Our question concerns HfS2 (CdI2 type): which biaxial strain in the (0001) plane yields a minimum direct gap of 1.13 eV within 0.02 eV? We proceed by running LDA calculations in GPAW. Since calculations could be done at -3.6, -2.4, -1.2 and 0 % only, the question must be answered among these values.

The search opens with a run at 0 %, which gives 1.57 eV.

Starting from the end of the range gave a value that was too high. That leaves settings on one side only. With −2.4 % the result is 1.35 eV.

We are closer but not there yet. Going further, to −3.6 %, yields 1.14 eV.

We have thus reached 1.13 eV within the tolerance, and the search finishes here.